Which of these 10 crystals that contain bismuth has an effective electron mass of 0.288 mₑ, within 0.020 mₑ? We find out by calculating effective electron mass for one candidate after another with PBEsol in VASP 6.6.1. The table below collects the band gap of the candidates, as found in earlier calculations.

| candidate | band gap (eV) |
|---|---|
| TlBiBr4 (Cmmm) | 1.09 |
| LaAl2BiO6 (P-3m1) | 2.12 |
| Pb2Bi2O7 (Fd-3m) | 1.79 |
| Bi2SeS2 (Pnma) | 0.94 |
| LiBiO2 (R-3m) | 1.12 |
| LuBi2ClO4 (P4/mmm) | 1.09 |
| LiBiTeSe (Pmn2_1) | 0.75 |
| Ca4BiAsO (Cmcm) | 0.88 |
| Na6BiSbO8 (P2) | 1.34 |
| ZnGeBi2O6 (R3) | 3.01 |

Earlier results for crystals that contain bismuth show that those with a larger band gap mostly have a larger effective electron mass. We can use that to guide the choice. First up is Ca4BiAsO: 0.231 mₑ. Since the result is below the target, we pick TlBiBr4 with its larger band gap of 1.09 eV. That gives 0.368 mₑ. A straight line through the last two results puts the target at a band gap of about 0.97 eV. The closest remaining candidate is Bi2SeS2, at 0.94 eV, and it gives 0.301 mₑ. That's within the tolerance of the target, so we have found our crystal.